### Selecting one of the films with (110) faces by its work function

We search 9 films with (110) faces for a work function of 4.16 eV within 0.04 eV. The work function of each candidate is calculated separately with PBEsol in GPAW 26.7.0.

For each candidate, the mean nearest-neighbour distance has been calculated before. These values are summarised in the table that follows.

```
candidate	crystal structure	film	mean nearest-neighbour distance (Å)
BeCoNiGe(110)	F-43m	5.8 Å	2.2980
Al(110)	fcc	8.5 Å	2.7566
In2Fe3Rh5(110)	–	10 Å, In at the surface	2.5489
WMo2(110)	I4/mmm	6.7 Å	2.6488
MnAlAu2(110)	Heusler	4.4 Å	2.6947
TiNbGe4(110)	F222	8.6 Å	2.5821
CoPtSiGe(110)	P4mm	7.0 Å	2.3487
Li3Cd(110)	Fm-3m	9.3 Å	2.8117
ScInCu2(110)	Heusler	6.7 Å	2.7051
```

Among films with (110) faces, a larger mean nearest-neighbour distance mostly goes with a smaller work function. This is known from earlier results. We use it to choose the next candidate.

1. Starting with WMo2(110), the result is 4.82 eV.
2. The result is above the target. A larger mean nearest-neighbour distance is chosen next: Li3Cd(110), with 2.8117 Å, which gives 3.32 eV.
3. A straight line through the last two results puts the target at a mean nearest-neighbour distance of about 2.7205 Å. Of the remaining candidates, ScInCu2(110) comes nearest, with 2.7051 Å. It gives 4.18 eV.

This crystal is the one that was sought. Its value matches the target of 4.16 eV within the tolerance.